The task is to find, among 12 crystals that contain oxygen, one whose band gap equals 0.766 eV within 0.100 eV. Calculations with r2SCANh in VASP are done one candidate at a time. Before these calculations, all structures were relaxed with HSE06.

Below, the candidates appear with their known mean atomic mass.

```
candidate           mean atomic mass (u)
Si2Bi2O7 (Fd-3m)                      53
SrCaO2 (R-3m)                         40
Ba2HfTiO6 (P4/mmm)                    60
Sr3SiO (Imma)                         61
Sr2HfTiO6 (P4/mmm)                    50
GeO2 (I-42d)                          35
VAgO3 (R-3)                           41
KNbO3 (P4mm)                          36
ZnO (wurtzite)                        41
LiVO3 (R-3)                           21
TiSiO4 (F-43m)                        23
ZrSiO4 (F-43m)                        31
```

For crystals that contain oxygen, earlier results indicate that the mean atomic mass and the band gap tend to move in opposite directions. This informs which candidate to try.

The starting candidate is ZrSiO4. The value obtained is 6.233 eV. Too high. We move to a higher mean atomic mass and select Sr3SiO, with 61 u. There the value is 0.751 eV. With this result the target is met. The search ends here.